Candidates are taken from 11 crystals with the rock-salt structure and calculated one by one with GPAW at the RPBE level, until one has a volume per atom within 1.00 Å³ of 36.46 Å³.

Each candidate is listed with its known mean atomic mass.

\begin{tabular}{lr}
\hline
candidate & mean atomic mass (u) \\
\hline
HfN & 96 \\
BaS & 85 \\
LiCl & 21 \\
NiO & 37 \\
SnTe & 123 \\
MgO & 20 \\
PbTe & 167 \\
InPd & 111 \\
ScS & 39 \\
ScAs & 60 \\
TiC & 30 \\
\hline
\end{tabular}

Earlier results for crystals with the rock-salt structure show that those with a higher mean atomic mass mostly have a larger volume per atom. This guides the choice of candidates. First calculated: MgO, with a volume per atom of 9.93 Å³. Below target. A candidate with a higher mean atomic mass is taken: PbTe, mean atomic mass = 167 u, giving 36.59 Å³. Search complete: this crystal meets 36.46 Å³.